### Picking out one of the crystals of three elements by its effective hole mass

The aim is to find, among 11 crystals of three elements, a crystal whose effective hole mass is 1.306 mₑ to within 0.070 mₑ. Each candidate is calculated in turn with r2SCAN using GPAW 26.7.0.

For each candidate, the minimum direct gap is known from previous calculations and is shown below.

| candidate | structure | minimum direct gap (eV) |
|---|---|---|
| RbPbBr3 | cubic perovskite | 2.0 |
| Ba2CdN2 | I4/mmm | 0.6 |
| RbKSe3 | Cmc2_1 | 1.1 |
| Zn5Se2S3 | Cm | 2.3 |
| K3PCl6 | Fm-3m | 3.2 |
| Ca2AsF | P-3m1 | 0.4 |
| ScTaO4 | Cmmm | 3.1 |
| VAg3O4 | C2/c | 1.5 |
| KICl2 | R-3m | 2.6 |
| TlCu7O4 | C2/m | 0.8 |
| Ge4SnC | P2_1 | 0.7 |

Since earlier results for crystals of three elements show that a larger minimum direct gap mostly comes with a larger effective hole mass, that relation is used to decide which candidate to try.

For the first candidate, Ba2CdN2, the calculated effective hole mass is 0.690 mₑ. The value falls short, so the next choice is VAg3O4, whose minimum direct gap of 1.5 eV is larger. Its result is 1.236 mₑ. That matches the target of 1.306 mₑ, and the search ends after two runs.